We want a crystal with a formation energy of −1.928 eV/atom, to within 0.070 eV/atom, from a list of 13 crystals of space group Cm. The calculations, with r2SCAN in VASP, go one candidate at a time.

The table below gives the mean nearest-neighbour distance for each candidate, taken from earlier calculations.

| candidate | mean nearest-neighbour distance (Å) |
|---|---|
| GaIn5Sb3As3 | 2.646 |
| GaIn3N4 | 2.043 |
| Al3Ga3AsP5 | 2.370 |
| Zr3Hf4TiO4 | 2.266 |
| NbW4Mo2 | 2.728 |
| ZrSnPb2S6 | 2.480 |
| Zn2Al3InO8 | 1.908 |
| AlGa3In2Sb5As | 2.629 |
| YScIn4N6 | 2.145 |
| Al2Ga2AsN3 | 1.993 |
| Hf5P3CN | 2.327 |
| Ba2Sr2Si5Sn3 | 2.775 |
| Cd4TeS3 | 2.587 |

For crystals of space group Cm, earlier results suggest a useful rule: where the mean nearest-neighbour distance is larger, the formation energy is mostly higher too. This helps decide which candidate to try.

For Zn2Al3InO8, tried first, the formation energy is −2.558 eV/atom.

Too low, so we move to a larger mean nearest-neighbour distance. The choice is Zr3Hf4TiO4, whose mean nearest-neighbour distance is 2.266 Å, and its result is −1.922 eV/atom.

That result lies within the tolerance, which makes this crystal the one being sought. The search ends after two runs.